Searching crystals of 5 elements for a target effective hole mass

Among 8 crystals of 5 elements, we want one whose effective hole mass comes to 0.497 mₑ, within 0.020 mₑ. Calculations run one candidate at a time with PW91 in GPAW. Before these calculations, all structures were relaxed with PBEsol.

The table below lists the band gap for each candidate, taken from earlier calculations.

```
candidate      structure  band gap (eV)
Al4Ga2Sb3AsP2         Pm          0.400
Al2GaInSbAs3        Amm2          0.494
Mg2Cd2TeSeS2          Pm          0.886
Al4Ga2Sb3As2P         Pm          0.378
Mg7CdTe2Se2S4         Pm          1.560
Sc2Al2GaInN6          P1          2.057
MgCd7Te2Se2S4         Pm          0.394
NaLiTaNbO6            R3          3.204
```

To pick the next candidate, it helps that in earlier results for crystals of 5 elements, those with a larger band gap mostly had a larger effective hole mass. First up is Sc2Al2GaInN6, with an effective hole mass of 0.628 mₑ. Being too high, this points towards a smaller band gap. The candidate Mg2Cd2TeSeS2, with a band gap of 0.886 eV, gives 0.420 mₑ. The linear estimate from the last two results is a band gap of about 1.319 eV. We take Mg7CdTe2Se2S4, at 1.560 eV the nearest one left, and get 0.485 mₑ. That meets the target: Mg7CdTe2Se2S4 gives 0.485 mₑ, close enough to 0.497 mₑ. This took three runs.